Which share of Ga replaced by In gives GaAlP2 (R3m) a density of 3.240 g/cm³, to a tolerance of 0.020 g/cm³? Runs with PET-MAD-S 1.6 in UPET settle the question. The available runs are limited to the settings 0, 33.3, 66.7 and 100 %.

A first run at 33.3 % gives 3.399 g/cm³. This is too high, and a single run cannot show which way to move, so a second run is made at 100 %. It gives 3.672 g/cm³. Since the last step made matters worse, the setting is moved the other way, to 0 %, where the result is 3.230 g/cm³. That result lies within the tolerance, and the search is complete.